Using PBE+D3(BJ) in CP2K, we search for the strain along [111] under uniaxial stress at which the volume per atom of KF (rock salt) comes to 19.19 Å³, allowing a deviation of 0.01 Å³. Our calculations admit no settings other than 0, +0.5, +1 and +1.5 %.

We begin at 0 % and obtain 19.12 Å³.

The value so far is too low. Since stretching a crystal usually gives it more volume, the next run moves to +1 %, which gives 19.19 Å³.

This meets the target 19.19 Å³ within the tolerance and ends the search after two runs.